The question was which of 10 crystals of space group Pmmm had a maximum zone-centre phonon frequency without LO shift of 362.46 cm⁻¹, within 20.00 cm⁻¹. I calculated the maximum zone-centre phonon frequency without LO shift for one candidate at a time with SevenNet-0 in SevenNet 0.13.0. The table below lists the mean nearest-neighbour distance of each candidate, taken from earlier calculations.

```
candidate	mean nearest-neighbour distance (Å)
FeCoNi2	2.453
Cd4TeSeS2	2.830
NaZnHI2	2.594
Cu2AuPd6Sn3	2.771
CuPbSO	2.284
InCuAgRh	2.779
NiPt3S4	2.284
BaSrZrTiO6	2.189
TaNb3O8	2.027
MnFe2CoNi4	2.466
```

Earlier results for crystals of space group Pmmm showed that those with a larger mean nearest-neighbour distance mostly had a lower maximum zone-centre phonon frequency without LO shift, so I used that to guide the choice. I started with TaNb3O8, which gave 608.84 cm⁻¹. That was too high, so I took a crystal with a larger mean nearest-neighbour distance next: BaSrZrTiO6, with a mean nearest-neighbour distance of 2.189 Å. It gave 759.48 cm⁻¹. The step to BaSrZrTiO6 led away from the target, against expectation, so the mean nearest-neighbour distance did not tell the whole story. The search continued. Since the value was too high, I went for MnFe2CoNi4, with a larger mean nearest-neighbour distance of 2.466 Å. It came out at 274.23 cm⁻¹. The last two points, on a straight line, pointed to a mean nearest-neighbour distance of about 2.416 Å. Among the remaining crystals, FeCoNi2 with 2.453 Å was closest. It gave 270.03 cm⁻¹. The step to FeCoNi2 led away from the target, against expectation, so the mean nearest-neighbour distance did not tell the whole story. The search continued. Since the value was too low, I went for CuPbSO, with a smaller mean nearest-neighbour distance of 2.284 Å. It came out at 371.26 cm⁻¹. Since that was close enough to 362.46 cm⁻¹, this crystal was the one sought.